Among 10 crystals of three elements, one with a maximum zone-centre phonon frequency without LO shift of 476 cm⁻¹, within 9 cm⁻¹, was sought. Candidates were calculated one after another with PBE+D3(BJ), using GPAW.

The mean atomic mass was already known for each candidate and is listed below.

| candidate | structure | mean atomic mass (u) |
|---|---|---|
| K3HI2 | P4/mmm | 62.0 |
| Al2SeS | P2_1/m | 41.2 |
| LiBiBr4 | C2/m | 89.3 |
| Sc2Zn2S5 | P-3m1 | 42.3 |
| Ge2SeS3 | P3m1 | 53.4 |
| In2SbP | P-4m2 | 95.6 |
| Zn2PI | P3m1 | 72.2 |
| GaTlS2 | P-6m2 | 84.6 |
| ZnHgSe2 | P3m1 | 106.0 |
| LiBiCl4 | C2/m | 59.6 |

In earlier results for crystals of three elements, those with a higher mean atomic mass tended to have a lower maximum zone-centre phonon frequency without LO shift. Candidates were chosen with this in mind.

The calculation for ZnHgSe2, the starting candidate, gave 210 cm⁻¹.

The result was too low, so a crystal with a lower mean atomic mass was taken next: LiBiCl4, whose mean atomic mass is 59.6 u. It gave 269 cm⁻¹.

Since the value fell short of the target, the next candidate was Sc2Zn2S5, with a lower mean atomic mass of 42.3 u. Its result was 380 cm⁻¹.

To raise the value, Al2SeS was calculated next, its mean atomic mass being 41.2 u and thus lower. The result was 473 cm⁻¹.

As this crystal met the target of 476 cm⁻¹, it was taken as the result of the search.